### Screening films with (11-20) faces for a given electron affinity

This brief looks among 10 films with (11-20) faces for one with an electron affinity of 3.312 eV, with a tolerance of 0.040 eV. Runs use PBE in GPAW, one candidate at a time.

Earlier calculations supply the following band gaps for the candidates.

| candidate | crystal structure | film | band gap (eV) |
|---|---|---|---|
| SrGaSiH(11-20) | P3m1 | 8.4 Å | 0.705 |
| Mg2AsI(11-20) | R3m | 4.4 Å | 1.900 |
| TlSbTe2(11-20) | R-3m | 4.5 Å | 1.193 |
| AlGaInAs3(11-20) | P3m1 | 10.4 Å | 0.911 |
| SiGeC(11-20) | P3m1 | 10.0 Å | 0.213 |
| Ga3Sb2As(11-20) | P3m1 | 8.6 Å | 0.702 |
| CaMg2Bi2(11-20) | P-3m1 | 9.6 Å | 0.676 |
| PbClF(11-20) | P6_3/mmc | 6.4 Å | 3.345 |
| SiGe(11-20) | P-3m1 | 7.9 Å, H-capped | 1.434 |
| BeGeAs2(11-20) | R3m | 9.7 Å | 0.217 |

I rely on a trend from earlier results for films with (11-20) faces: those whose band gap is larger mostly have an electron affinity that is smaller.

My first run is for CaMg2Bi2(11-20). The electron affinity is 3.460 eV. Too high. I pick AlGaInAs3(11-20), with a larger band gap of 0.911 eV, and get 4.125 eV. AlGaInAs3(11-20) moved the result further from the target, so the band gap alone is not a reliable guide. Being too high, the result leads to Mg2AsI(11-20), a candidate with a larger band gap of 1.900 eV. Its calculation gives 3.335 eV. That puts it within the tolerance of the target, so this is the crystal sought, found after three runs.